## Matching a set formation energy within a group of crystals of space group Imma

Calculations with r2SCAN in the unnamed plane-wave code search 12 crystals of space group Imma for a formation energy of -1.1767 eV/atom, within 0.0700 eV/atom. One candidate is calculated at a time.

The volume per atom of every candidate is known from earlier calculations. It is listed in the following table.

| candidate | volume per atom (Å³) |
|---|---|
| In2SiGeO7 | 10.018 |
| PtSnS4 | 22.263 |
| PtSnTe4 | 31.899 |
| Ta2ZnCdO7 | 12.360 |
| LiBiTeO6 | 15.418 |
| Ti2CdSi | 16.323 |
| PtSnSe4 | 25.567 |
| LiPTeO6 | 11.501 |
| HfWS4 | 20.279 |
| Si2Sn | 24.514 |
| LiWSbO6 | 14.795 |
| TiAlCu | 14.471 |

For crystals of space group Imma, earlier results link a larger volume per atom with a higher formation energy in most cases. The choice of the next candidate followed this rule.

The first candidate is PtSnSe4. Its formation energy is -0.4509 eV/atom. This is too high. A crystal with a smaller volume per atom is next. This is HfWS4, with a volume per atom of 20.279 Å³. It gives -1.1328 eV/atom. At -1.1328 eV/atom, HfWS4 meets the target of -1.1767 eV/atom. This took two runs in all.